Among 12 crystals of space group R3, I searched for one with a minimum direct gap within 0.10 eV of 2.04 eV, calculating the candidates one at a time with LDA in CP2K. All calculations start from structures that I relaxed earlier with PBEsol.

Below, each candidate is listed with its known mean atomic mass.

| candidate | mean atomic mass (u) |
|---|---|
| ScAlO3 | 24.0 |
| ZrTiZn2O6 | 36.6 |
| Al2Ga3InN6 | 38.5 |
| LaSc2AlO6 | 35.2 |
| YSc2AlO6 | 30.2 |
| MgCdSn2O6 | 47.0 |
| Y2AlGaO6 | 37.1 |
| InCo3O6 | 38.8 |
| ScAlGaInO6 | 35.2 |
| AlGa3O6 | 33.2 |
| Zr3Si3N8 | 33.6 |
| YScIn2O6 | 45.9 |

I relied on a trend seen in earlier results for crystals of space group R3: where the mean atomic mass is higher, the minimum direct gap mostly falls.

1. My first calculation was for ZrTiZn2O6. The result is 2.74 eV.
2. That is too high, so I turned next to a crystal with a higher mean atomic mass: Al2Ga3InN6, whose mean atomic mass is 38.5 u. It gives 2.03 eV.

This crystal is the one I was looking for.